The task is to find, among 10 crystals with the antifluorite structure, a crystal whose minimum optical phonon frequency is 136.61 cm⁻¹, with a tolerance of 6.00 cm⁻¹. Each candidate is calculated in turn using MACE-MPA-0 in MACE.

For each candidate, the mean nearest-neighbour distance is already known from previous calculations. These values are collected below.

```
candidate	mean nearest-neighbour distance (Å)
Al2Ni	2.456
Ir2Sb	2.614
Rb2S	3.387
Al2Co	2.435
Ag2O	2.494
V2Co	2.398
V2Ni	2.423
In2Pt	2.805
Ir2P	2.403
Ca2Sn	3.260
```

The choice is guided by earlier results for crystals with the antifluorite structure, in which those with a larger mean nearest-neighbour distance mostly have a lower minimum optical phonon frequency.

The search begins with Rb2S, for which the calculation gives 76.18 cm⁻¹. Since the value falls short of the target, the next candidate should have a smaller mean nearest-neighbour distance. This is Ca2Sn, at 3.260 Å, which yields 132.76 cm⁻¹. This is the crystal that was sought, so the search stops after two runs.